### Which of the crystals that contain sulfur has the wanted elastic constant C13

Calculations with PET-OMAD-S in UPET, one candidate at a time, should find which of 13 crystals that contain sulfur has an elastic constant C13 of 79 GPa within 2 GPa. Earlier calculations provide the following values of the volume per atom for the candidates.

```
candidate           volume per atom (Å³)
Zn5CdS6 (P3m1)                    20.093
Mg2Zn2TeS3 (P3m1)                 23.018
Zn3CdS4 (P3m1)                    20.524
Zn2CdS3 (P3m1)                    20.969
CuBS2 (I-42d)                     13.753
LiIn2AgS4 (I-4)                   23.130
MgZn2CdS4 (P3m1)                  21.369
Mg3HgS4 (P-4m2)                   23.177
MgCd2Te2S (I-4m2)                 30.477
Zn2Cd4Se3S3 (P3m1)                24.478
ZnS (P6_3mc)                      19.226
HgS (P6_3mc)                      25.319
HfSiS (P4/nmm)                    16.208
```

Earlier results for crystals that contain sulfur show that those with a larger volume per atom mostly have a lower elastic constant C13, and this guides the choice of the next candidate.

The search starts with Zn3CdS4, whose elastic constant C13 comes out as 45 GPa. Too low, so we pick a crystal with a smaller volume per atom, namely CuBS2 at 13.753 Å³. It yields 93 GPa. A straight line through the last two results puts the target at a volume per atom of about 15.728 Å³. Among the crystals left, HfSiS comes nearest with 16.208 Å³, and it gives 79 GPa. This value meets the target of 79 GPa, so the search has found its crystal.